The question is which of 10 crystals of space group P3m1 that contain oxygen has a minimum direct gap of 0.8 eV, within 0.1 eV. The minimum direct gap is calculated with PBE in SIESTA, one candidate at a time.

The formation energy for each candidate, from earlier calculations:

```json
[
  {"candidate": "MgSn2O3", "formation energy (eV/atom)": -1.40},
  {"candidate": "MgBe3O4", "formation energy (eV/atom)": -2.51},
  {"candidate": "LaLuSO2", "formation energy (eV/atom)": -2.78},
  {"candidate": "MgZnGeO3", "formation energy (eV/atom)": -1.58},
  {"candidate": "BaSrCaMgSn2O8", "formation energy (eV/atom)": -2.22},
  {"candidate": "YGaO3", "formation energy (eV/atom)": -2.67},
  {"candidate": "ScGa2InO6", "formation energy (eV/atom)": -2.21},
  {"candidate": "BaLiLaHf3O9", "formation energy (eV/atom)": -3.29},
  {"candidate": "CaLiLaHf3O9", "formation energy (eV/atom)": -3.25},
  {"candidate": "SrLiLaHf3O9", "formation energy (eV/atom)": -3.28}
]
```

In earlier results for crystals of space group P3m1 that contain oxygen, the minimum direct gap was mostly smaller where the formation energy was higher. I took this as the guide for the search. MgBe3O4 comes first. The calculation gives 4.6 eV. Above the target. MgZnGeO3 has a higher formation energy, -1.58 eV/atom, and gives 1.3 eV. The last two results give a linear estimate of about -1.44 eV/atom for the formation energy. Among the remaining candidates, MgSn2O3 is nearest at -1.40 eV/atom. It gives 0.8 eV. That meets the target of 0.8 eV, and the search stops after three runs.